**Search over biaxial strain in the (001) plane for a target mean nearest-neighbour distance of YAl8Fe4 (I4/mmm)**

Which biaxial strain in the (001) plane gives YAl8Fe4 (I4/mmm) a mean nearest-neighbour distance of 2.604 Å within 0.002 Å? Calculations with PET-OMat-S in UPET answer this. No settings other than -1.6, -0.8, 0, +0.8 and +1.6 % can be run.

A first calculation at 0 % returns 2.586 Å.

Because stretching a crystal usually moves its atoms apart, a value that is too low points to +1.6 % as the next setting. That run gives 2.604 Å. That matches the target of 2.604 Å within the tolerance, and the search stops here.